How the density of NbCoAgRh (Pmmm) responds to biaxial strain in the (001) plane

The aim is to find the biaxial strain in the (001) plane at which the density of NbCoAgRh (Pmmm) reaches 10.483 g/cm³, within 0.010 g/cm³. Calculations with PBEsol in VASP answer this. Calculations could be carried out at 0, +1, +2 and +3 % and at no other settings.

At 0 %, the calculation yields 10.691 g/cm³. The value obtained so far is too high. Since stretching a crystal usually lowers its density, the search moves to +2 %. This run gives 10.489 g/cm³. The tolerance is met, and the search stops after two runs.